We search among 16 crystals of four elements for one with a maximum zone-centre phonon frequency without LO shift of 414 cm⁻¹ within 20 cm⁻¹, computing one candidate at a time with PET-OMAD-S+D3(BJ) in UPET. For each candidate, the bulk modulus is known from earlier calculations. The table lists these values.

| candidate | bulk modulus (GPa) |
|---|---|
| Mo4Te3Se2S3 (Pm) | 70.0 |
| Mg6TeSe3S2 (P3m1) | 49.6 |
| Zn2Cd2TeS3 (P3m1) | 62.0 |
| Li2NbBiO6 (R3) | 78.3 |
| YScInN3 (Imm2) | 184.6 |
| Sc2AlInN4 (Cm) | 203.8 |
| Sc2AlGa2N5 (R3m) | 229.2 |
| Sb2TeSeS (R3m) | 39.6 |
| Sc2AlInN4 (P3m1) | 147.8 |
| YSc2InN4 (P4mm) | 192.1 |
| MgZn2CdSe4 (Pm) | 58.4 |
| InCuW2O8 (P2) | 148.9 |
| GaIn2Sb2As (Imm2) | 51.6 |
| Al3In2As4P (Imm2) | 69.1 |
| BiSbTe2S (R3m) | 49.3 |
| AlIn4Sb3P2 (R3m) | 53.6 |

The choice follows a trend seen in earlier results for crystals of four elements. Those with a higher bulk modulus mostly also have a higher maximum zone-centre phonon frequency without LO shift.

The search opens with Sc2AlInN4 (Cm). Its maximum zone-centre phonon frequency without LO shift is 655 cm⁻¹. This is too high, so we take a crystal with a lower bulk modulus next: Sc2AlInN4 (P3m1), whose bulk modulus is 147.8 GPa. It gives 725 cm⁻¹. With Sc2AlInN4 (P3m1) we move away from the target despite its bulk modulus. We keep searching. Since the result is too high, we go to a lower bulk modulus: BiSbTe2S, at 49.3 GPa, gives 208 cm⁻¹. Drawing a straight line through the last two results, we expect the target at a bulk modulus of about 88.5 GPa. The nearest candidate left is Li2NbBiO6 (78.3 GPa), which yields 714 cm⁻¹. A straight line through the two latest results points to a bulk modulus near 61.1 GPa. Of the candidates left, Zn2Cd2TeS3 (62.0 GPa) fits best. It gives 335 cm⁻¹. The last two results define a line that meets the target at a bulk modulus of roughly 65.4 GPa. We choose Al3In2As4P, with 69.1 GPa, and get 410 cm⁻¹. The result lies within the tolerance. We take this crystal as the answer and end the search.